### Finding the pressure that gives HfTiSiGeO8 (I-4m2) a target density

This search asks at which pressure the density of HfTiSiGeO8 (I-4m2) reaches 6.097 g/cm³, within 0.030 g/cm³. PET-MAD-S 1.6 calculations in UPET answer it. Runs exist only at the following settings: 0, 5, 10 and 20 GPa.

At 0 GPa, the first calculation yields 5.813 g/cm³. So far the result is too low. Because pressure raises the density, the next run uses 5 GPa and obtains 5.958 g/cm³.

From a linear estimate through the last two points, the target lies near 9.8 GPa. We take 10 GPa, the nearest setting, and get 6.089 g/cm³. With this result inside the tolerance, the search is complete.